Searching crystals that contain titanium for a target density

I looked for a crystal among 15 crystals that contain titanium with a density of 6.47 g/cm³, give or take 0.20 g/cm³. Each candidate was calculated in turn with MS0 in VASP 6.6.1. For each candidate the mean atomic mass is already known and given here.

```
candidate,mean atomic mass (u)
TiInAu (half-Heusler),120
Mg2HfTiO6 (R3),37
TiGeO4 (I-4m2),31
MgTiO3 (R-3),24
HfTiSe4 (P2_1),90
Ti4CN3 (Cmmm),31
TiVO4 (I-4m2),27
ZrTiGe (P4/nmm),71
Hf3TiSe8 (P1),101
ZrTiO4 (I-4m2),34
HfTiGe (P4/nmm),100
TiSnO4 (I-4m2),38
TiNiSi4 (R-3m),36
HfTi3Se8 (P1),79
TiSe2 (P2_1/c),69
```

The choice follows a trend seen earlier among crystals that contain titanium, where a higher mean atomic mass mostly goes with a higher density.

I started with TiVO4, which gives 4.03 g/cm³.

That is too low, so next is a crystal with a higher mean atomic mass: ZrTiGe, with 71 u. It gives 6.42 g/cm³.

That is close enough to 6.47 g/cm³, so the search ends with this crystal.